For CuInS2 (I-42d), the share of S replaced by Te is varied until the lattice parameter c equals 12.45 Å within 0.07 Å. Each run uses r2SCAN in VASP. Only the settings 0, 25, 50, 75 and 100 % are accessible to the calculations.

At 50 %, the first calculation yields 11.78 Å. The result falls short of the target, and one run gives no direction. The second run, at 25 %, yields 11.46 Å. Wrong direction. The next setting, 75 %, lies on the opposite side and yields 12.11 Å. The value approached the target but did not reach it. The next setting, 100 %, lies further on and gives 12.48 Å. The result matches 12.45 Å within the tolerance. The search ends here.

The table below lists all runs described above in the order in which they were carried out.

```
share replaced (%)  c (Å)
50                  11.78
25                  11.46
75                  12.11
100                 12.48
```